The task is to find the biaxial strain in the (11-20) plane at which CdS (wurtzite) has a band gap of 2.183 eV, to within 0.006 eV. The calculations use B3PW91 in PySCF. All structures had been relaxed beforehand with r2SCAN. The choice of settings is limited to 0, +0.5, +1 and +1.5 %.

A first run at 0 % returns 2.315 eV. The first result, taken at an end of the range, was too high. This leaves only one direction open. Running with +1 % gives 2.232 eV. Fitting a straight line to the last two results puts the target near +1.59 %. The run at +1.5 %, the nearest setting, gives 2.187 eV. The value is close enough to the target, so the search ends after three runs.

The table gives each of these runs in the order in which they were carried out.

```
strain (%)  band gap (eV)
0                   2.315
1                   2.232
1.5                 2.187
```